This search determined the share of Se replaced by Te at which the lattice parameter c of GaAg2BSe4 (I-4) equalled 10.89 Å within 0.05 Å, using PET-OMAD-S+D3(BJ) in UPET. Calculations could be carried out only at 0, 25, 50, 75 and 100 %.

Starting at 25 %, the calculation returned 10.18 Å. The result was too low, and by itself it could not show the direction to take. A run at 0 % followed and gave 10.12 Å. Since the value had moved away from the target, 50 %, on the other side, was tried next and gave 10.58 Å. From the last two runs, a linear estimate placed the target at roughly 84 %. The nearest setting available was 75 %, which gave 10.88 Å. This met the tolerance, and the search stopped after four runs.

The runs were entered in the following table in the order in which they were performed.

```
share replaced (%),c (Å)
25,10.18
0,10.12
50,10.58
75,10.88
```